Question: at which biaxial strain in the (001) plane does the electronic permittivity of BaTiO3 (P4mm) reach 5.92, within 0.02? Calculations with PBE in Quantum ESPRESSO 7.5 answer it. The only available settings are -0.75, 0, +0.75 and +1.5 %.

The first run, at +1.5 %, gives 5.98. Because the first run already sits at the end of the available range and its result is too high, the search continues on the one remaining side with 0 %, which yields 5.80. From the last two runs, a straight line points to about +1.00 %. Running at the nearest setting, +0.75 %, gives 5.89. No setting meets the target 5.92. The neighbouring settings +0.75 % and +1.5 % bracket it without either result falling within tolerance, and +0.75 % comes closest with 5.89. Linear interpolation between them puts the target near +1.00 %.